How to find the strain along [100] under uniaxial stress that gives ScTaO4 (I-4m2) a wanted mean nearest-neighbour distance

At which strain along [100] under uniaxial stress does the mean nearest-neighbour distance of ScTaO4 (I-4m2) reach 1.9742 Å, within 0.0007 Å? We answer this with calculations using AM05 in SIESTA 5.4.2. Runs are available at -3, -1.5, 0, +1.5 and +3 % and at no other settings.

The first run, at 0 %, gives 1.9880 Å. A value that is too high can be corrected with some basic physics: stretching a crystal usually moves its atoms apart. So we move to -3 %. This gives 1.9747 Å. This is close enough: -3 % gives 1.9747 Å, so the target of 1.9742 Å is met after two runs.